**Selection of crystals of four elements by band gap**

Among 12 crystals of four elements, one with a band gap of 2.93 eV, within 0.10 eV, was sought. Each candidate was calculated in turn with PBEsol in VASP 6.6.1.

Known values of mean atomic mass for the candidates are listed below.

```
candidate    structure  mean atomic mass (u)
LaIr3SiGe     P6_3/mmc                136.05
KLiBi2O6           R32                 56.00
CoPdRuSi6         Imm2                 48.33
Cs2ZrHfBr6       P-3m1                101.50
Ta2NbVO8          C222                 52.81
TaCoNiRu         F-43m                 99.91
Na3Li3I2Cl4       P2/m                 40.45
K2TiBr2Cl4        Imm2                 47.52
AlGa2AsP2        I-4m2                 50.55
HfSiSn2O8          R3m                 47.67
Ba2InSbO6        Fm-3m                 60.72
Mg2TaAlO6        Fm-3m                 35.25
```

Candidates were chosen using a trend seen in earlier results for crystals of four elements, where a higher mean atomic mass mostly came with a smaller band gap. The first candidate was TaCoNiRu, with a band gap of 0.00 eV. To raise the value, a lower mean atomic mass was needed. Na3Li3I2Cl4, with a mean atomic mass of 40.45 u, came next and gave 2.96 eV. This crystal met the target of 2.93 eV and was therefore the one sought.